The target is a maximum zone-centre phonon frequency without LO shift of 1911.0 cm⁻¹, with a tolerance of 40.0 cm⁻¹. There are 17 crystals of two elements to choose from. We calculate them one at a time, with r2SCAN in the unnamed code.

The next table shows one known value per candidate. It is the mean nearest-neighbour distance, taken from earlier calculations.

```
candidate     structure  mean nearest-neighbour distance (Å)
Ga2Se3           I4_1md                                2.383
PtRu3        Cu3Au type                                2.699
Zr3Sn            I4/mmm                                3.075
GeSn        zinc blende                                2.654
CaC2               C2/m                                1.688
AlP            wurtzite                                2.370
In2Rh      antifluorite                                2.737
FePt2            I4/mmm                                2.652
ZnS           NiAs type                                2.541
Cu2O              Pn-3m                                1.838
LiAg7             Fm-3m                                2.887
ZnTe             P6_3mc                                2.646
AgCl          rock salt                                2.773
VSi           rock salt                                2.434
WO3              P4/nmm                                1.817
GaSe               Pnnm                                2.452
Ni4Mo              I4/m                                2.507
```

Here is a useful pattern from earlier results. Among crystals of two elements, the maximum zone-centre phonon frequency without LO shift is mostly lower when the mean nearest-neighbour distance is larger. This guides the search. The first candidate is ZnTe. Its maximum zone-centre phonon frequency without LO shift comes out as 200.4 cm⁻¹. The target is higher than this. We move to a crystal with a smaller mean nearest-neighbour distance. That is CaC2, at 1.688 Å. The result is 1931.3 cm⁻¹. Here we have found the crystal we were looking for. No more candidates need checking.